Looking through crystals of three elements for the minimum direct gap we are after

Here is the question. Which of these 10 crystals of three elements has a minimum direct gap of 0.59 eV, within 0.10 eV? We calculate the minimum direct gap one candidate at a time, with PBE in GPAW. The geometries were fixed in advance. They had been relaxed with r2SCAN. Before any run, we have the mean atomic mass of each candidate. It is listed below.

```
candidate	mean atomic mass (u)
K2TeCl6 (P2_1/c)	46.50
BPO4 (P3_121)	17.63
Si3GeSn2 (Imm2)	65.72
NaBiTe2 (R-3m)	121.79
Cd6SeS5 (P3m1)	76.14
ZrHf2O6 (P-3m1)	60.47
LiBrO3 (R3m)	26.97
Mg4Se3S5 (P1)	41.20
Al4GaAs5 (Cm)	55.23
Zn4CdS5 (P3m1)	53.42
```

We can lean on earlier results for crystals of three elements. In those, the minimum direct gap is mostly smaller where the mean atomic mass is higher. So we pick candidates with that in mind. We start with Al4GaAs5. The result is 1.66 eV. That is too high. So we want a crystal whose mean atomic mass is higher. We take Si3GeSn2, with a mean atomic mass of 65.72 u. It gives 0.53 eV. This is close enough to 0.59 eV. So this crystal is the one we wanted.